Among 10 crystals of space group P-3m1, one with a bulk modulus of 287.4 GPa (tolerance 9.0 GPa) is wanted. Candidates are calculated singly with PET-OMAD-S in UPET 0.3.1.

For each candidate, the volume per atom is already known from previous calculations:

```
candidate  volume per atom (Å³)
TiAl2Ru3                  13.47
TiNb2N3                   10.10
ZnBe2Cu3                  10.52
TaNb2C3                   11.00
Y3InAg2                   23.86
Cd6SeS5                   20.15
K2PtC2                    23.28
ZnPb2Te2S                 26.98
ScAlInN3                  10.65
SrHg2As2                  25.32
```

In earlier results for crystals of space group P-3m1, the bulk modulus is mostly lower where the volume per atom is larger. The search relies on this within these crystals.

The search begins with ZnBe2Cu3, whose bulk modulus is 134.7 GPa. Below the target, so the search turns to a smaller volume per atom. TiNb2N3, at 10.10 Å³, yields 288.5 GPa. This is within tolerance: TiNb2N3 gives 288.5 GPa for a target of 287.4 GPa, after two runs.